Search over pressure for the lattice parameter b of Ti2NiPdSi4 (Pm)

At which pressure does Ti2NiPdSi4 (Pm) have a lattice parameter b of 3.702 Å? Tolerance 0.001 Å. Runs use PBEsol in the unnamed plane-wave code. Settings are limited to 0, 1.5, 3 and 4.5 GPa. Other values cannot be run.

First calculation at 0 GPa gives 3.711 Å. So far the value is too high. We know that pressure usually shortens the lattice parameters. That points to 3 GPa, which gives 3.692 Å.

A line through the last two points hits the target near 1.4 GPa. Closest option is 1.5 GPa. Got 3.702 Å. Close enough to 3.702 Å. Search done after three runs.

Here are the runs in the order they were done.

\begin{tabular}{lr}
\hline
pressure (GPa) & b (Å) \\
\hline
0 & 3.711 \\
3 & 3.692 \\
1.5 & 3.702 \\
\hline
\end{tabular}